Locating a desired Debye temperature among crystals of three elements

The question here is which of 11 crystals of three elements has a Debye temperature of 600 K, within 10 K. I calculated the Debye temperature for one candidate at a time with SevenNet-0 in SevenNet.

For all candidates the mean atomic mass is known beforehand, as shown here.

```
candidate  structure  mean atomic mass (u)
Zr2TlC      P6_3/mmc                  99.7
Ti3TaC4        Pm-3m                  46.6
Ni3RuSi8        Cmmm                  41.8
NiCu2Ag           P2                  73.4
ZrNiO3           R-3                  39.6
ZrTaSi4         C2/m                  64.1
MgZr2O5         Cmcm                  35.8
Fe2Ni5Cu        Pmmm                  58.6
Y2Al8Co       P4/mmm                  41.1
FeCoB2          Amm2                  34.1
ErVC2           R-3m                  60.6
```

In earlier results for crystals of three elements, those with a higher mean atomic mass mostly had a lower Debye temperature. I relied on this when choosing the next candidate. A first calculation for MgZr2O5 gave 496 K. As the result was below the target, the next candidate needed a lower mean atomic mass. FeCoB2, with 34.1 u, gave 604 K. Its value matches the target of 600 K within the tolerance, so this is the crystal I was looking for.